Finding the biaxial strain in the (001) plane that gives AlNi (CsCl type) the wanted density

At which biaxial strain in the (001) plane does AlNi (CsCl type) have a density of 5.86 g/cm³? We accept a deviation of 0.01 g/cm³. The calculations use PET-OMat-S in UPET. Pick the setting from this list: -1.5, -0.75, 0, +0.75 and +1.5 %. Other values cannot be run.

Run 1 is at 0 %. We get 5.92 g/cm³.

So far the result is too high. We use a known fact here: stretching a crystal usually lowers its density. This points to +1.5 %, which gives 5.85 g/cm³. The result is within the tolerance. The search is done.